Among 10 crystals that contain oxygen, we look for one whose elastic constant C12 equals 227.4 GPa within 7.0 GPa. SIESTA 5.4.2 calculates the elastic constant C12 at the vdW-DF-cx level for one candidate at a time. We already know the mean nearest-neighbour distance of each candidate from earlier calculations, listed here.

| candidate | mean nearest-neighbour distance (Å) |
|---|---|
| KLaSn2O6 (P4/mmm) | 2.210 |
| GePbO2 (P4mm) | 2.168 |
| ZrO2 (P4_2/nmc) | 2.086 |
| ZrO2 (fluorite) | 2.203 |
| GePbO2 (P4/nmm) | 2.199 |
| HfO2 (P4_2/nmc) | 2.066 |
| Ba2CuO2F (R-3m) | 2.241 |
| SnO2 (fluorite) | 2.231 |
| Ba3PbO (Pm-3m) | 2.945 |
| LaAuO3 (cubic perovskite) | 2.239 |

For crystals that contain oxygen, earlier results link a larger mean nearest-neighbour distance to a lower elastic constant C12 in most cases, and the search follows this trend.

We start with KLaSn2O6, which gives 69.3 GPa. The result falls short of the target. We move to a smaller mean nearest-neighbour distance and take HfO2 (2.066 Å), which yields 241.9 GPa. From the last two results, a linear estimate gives a mean nearest-neighbour distance of about 2.078 Å. The closest candidate left is ZrO2 (P4_2/nmc) (2.086 Å), which gives 223.9 GPa. This crystal meets the target of 227.4 GPa, so the search ends after three runs.